# Search among crystals of space group R-3m that contain oxygen for a target density

From a set of 14 crystals of space group R-3m that contain oxygen, a crystal with a density of 5.517 g/cm³, allowing a deviation of 0.200 g/cm³, is to be found. Each candidate is calculated individually in VASP 6.6.1 at the r2SCAN+rVV10 level. For all candidates, the mean atomic mass is available in advance, as listed below.

```
candidate,mean atomic mass (u)
LiInO2,38
ZrHfO4,56
NbO2,42
B6O,12
SrCa2P2O8,28
CuO2,32
TiTaO4,49
InAgO2,64
Zr2HfNbO8,48
LiHg3O2,107
Hf2Ti3O10,44
AlAuO2,64
NaTlO2,65
TlAuO2,108
```

Earlier results for crystals of space group R-3m that contain oxygen show that those with a higher mean atomic mass mostly have a higher density. This is used to guide the choice of candidates.

For Hf2Ti3O10, the first candidate, the calculated density is 7.502 g/cm³. The last result exceeds the target. A candidate with a lower mean atomic mass is therefore calculated: SrCa2P2O8 (28 u), which yields 3.921 g/cm³. The last result falls short of the target. A candidate with a higher mean atomic mass is therefore calculated: NbO2 (42 u), which yields 6.010 g/cm³. From the last two results, a linear estimate points to a mean atomic mass of roughly 39 u. Among those left, LiInO2 is closest with 38 u. It returns 5.905 g/cm³. A lower mean atomic mass is sought in the next candidate because the last result lies above the target. This leads to CuO2, with 32 u, which gives 5.486 g/cm³. This is within the tolerance around the target of 5.517 g/cm³, so this crystal is the one sought. The search is ended after five runs.